Which of these 9 films that contain oxygen has an electron affinity of 5.972 eV, give or take 0.100 eV? We work through them one by one with PBEsol runs in VASP.

From earlier calculations we already know the band gap for every candidate. Here they are:

```
candidate	crystal structure	film	band gap (eV)
CaMoO4(101)	I4_1/a	9.5 Å	3.669
CoAs2O6(11-20)	P-31m	9.6 Å	0.228
HfO2(100)	P4_2/nmc	10.7 Å	3.749
NaReO4(001)	I4_1/a	8.7 Å	3.501
GeO2(001)	Pbcn	7.2 Å	2.044
ScAlO3(11-20)	R3m	11.2 Å	3.869
ScInO3(11-20)	R3m	6.8 Å	2.335
Gd2O3(11-20)	P-3m1	7.4 Å	2.343
Ba2ZrO4(001)	I4/mmm	13.4 Å	2.959
```

For films that contain oxygen, past results show band gap and electron affinity mostly moving in opposite directions: a larger band gap, a smaller electron affinity. That steers the search.

The first run is CaMoO4(101), giving 2.510 eV. Too low, so we chose GeO2(001), with a smaller band gap of 2.044 eV. It gives 5.439 eV. That falls short. Trying a smaller band gap with CoAs2O6(11-20) (0.228 eV) gives 6.004 eV. That matches 5.972 eV within the tolerance, so this is our crystal.